We now use GPAW 26.7.0 and r2SCAN to find out at what strain along [110] under uniaxial stress the volume per atom of SnTe (rock salt) comes to 32.20 Å³, allowing a tolerance of 0.01 Å³. We are limited to a fixed set of settings here, namely 0, +0.8, +1.6 and +2.4 %, so no other values can be chosen.

A first run at +0.8 % returns 32.30 Å³.

With the value currently too high, we can use the fact that stretching a crystal usually gives it more volume. This points us to 0 %, which gives 32.20 Å³. That is close enough to the target of 32.20 Å³, and we can stop.